### Searching over strain along [0001] under uniaxial stress for a target mean nearest-neighbour distance in MoN (NiAs type)

For MoN (NiAs type) I wanted the strain along [0001] under uniaxial stress at which the mean nearest-neighbour distance reaches 2.151 Å, within 0.001 Å. I searched for it with PBEsol calculations in VASP. The settings are limited to -2.4, -1.2, 0, +1.2 and +2.4 %, so any run has to use one of them.

At +1.2 %, the first run gave 2.164 Å.

The current value is too high. Stretching a crystal usually moves its atoms apart, so I chose -1.2 % as the next setting. It gave 2.151 Å.

Since this lies within the tolerance, no further runs were needed. The search took two runs in total.